Using UPET and PET-OMAD-S, we look for the share of As replaced by P at which the calculated lattice parameter a of AlGaIn2As4 (Cm) equals 13.42 Å, allowing a deviation of 0.03 Å. Keep in mind that runs are available only at 0, 25, 75 and 100 %, so the answer has to be one of these values.

Our first run is at 100 %, and it comes out at 13.26 Å. Run one took an extreme setting and fell short. Settings on one side are all that is left. Trying 25 % gives 13.65 Å. If we draw a straight line through the two most recent results, it meets the target near 69 %. We therefore run at 75 %, the closest setting we can use, and get 13.40 Å. That is close enough to the target of 13.42 Å, and the search stops after three runs.